Finding the biaxial strain in the (100) plane for a set mean nearest-neighbour distance in TiMoN2 (C2/m)

The search varies the biaxial strain in the (100) plane until the mean nearest-neighbour distance of TiMoN2 (C2/m) matches 2.1339 Å within 0.0020 Å, using PBEsol in the unnamed code. Runs are possible at -0.8, 0, +0.8 and +1.6 % only.

At 0 %, the first calculation gives 2.1282 Å.

The current value is too low. It is known that stretching a crystal usually moves its atoms apart. This points the search to +1.6 %, and the run there gives 2.1448 Å.

A straight line through the two latest results meets the target near +0.55 %. The closest available setting is +0.8 %, which gives 2.1377 Å.

No available setting meets the target of 2.1339 Å. It lies between the results for the neighbouring settings 0 % and +0.8 %, neither of which comes close enough. The nearer one, +0.8 %, gives 2.1377 Å, and linear interpolation places the target near +0.48 %.

The table below lists every run described above, in the order of execution.

```
strain (%)  mean nearest-neighbour distance (Å)
0                                        2.1282
1.6                                      2.1448
0.8                                      2.1377
```